### Finding the biaxial strain in the (0001) plane that gives Al3InN4 (P3m1) a wanted volume per atom

The aim is to find the biaxial strain in the (0001) plane at which Al3InN4 (P3m1) has a volume per atom of 11.73 Å³, to within 0.02 Å³. Runs are made with MACE-MPA-0 in MACE. The available settings are -1.5, -1, -0.5 and 0 %. Runs at other values are not possible.

Starting at 0 %, the value comes out as 11.87 Å³. So far the result is too high. From physics we know that stretching a crystal usually gives it more volume. Following that, the next run is at -1 %, which gives 11.70 Å³.

The target lies between the results at -1 % and 0 %, so the next run is at -0.5 %, between them. It gives 11.78 Å³. Since -1 % and -0.5 % are adjacent settings and the target 11.73 Å³ lies between their results, the search cannot go further. Neither result is within the tolerance. The closer is -1 %, giving 11.70 Å³. A linear estimate between the two places the target at roughly -0.81 %.